Our task concerns Bi2TeSe2 (single layer). We look for the biaxial strain in its plane at which its electron affinity is 4.76 eV, within 0.03 eV. The calculations use LDA and run in CP2K 2026.2. Keep in mind that only a few settings are available. They are -2, -1, 0, +1 and +2 %.

First we try 0 %. We obtain 4.89 eV. The result is above the target. We do not yet know the direction to move. We try -1 % and get 4.75 eV. The result is close enough to the target of 4.76 eV. We can stop the search now. We can also estimate the exact setting. Interpolating between the runs, exactly 4.76 eV is reached at about -0.93 %.